The question is at which biaxial strain in the (0001) plane the minimum direct gap of Si3Ge3N8 (P-6) reaches 3.304 eV, within 0.010 eV. I answer it with PBEsol calculations in GPAW 26.7.0. Only the following settings can be run: -2.25, -1.5, -0.75 and 0 %.

My first setting was 0 %, which gives 3.081 eV. I began at one end of the available settings. The value was too low, so the only settings left to try were on one side, and I continued with -0.75 %. It gave 3.209 eV.

From the last two runs, a linear estimate points to about -1.31 %, so I chose -1.5 % as the nearest available setting. It gives 3.299 eV. This value is acceptable, and I stopped the search.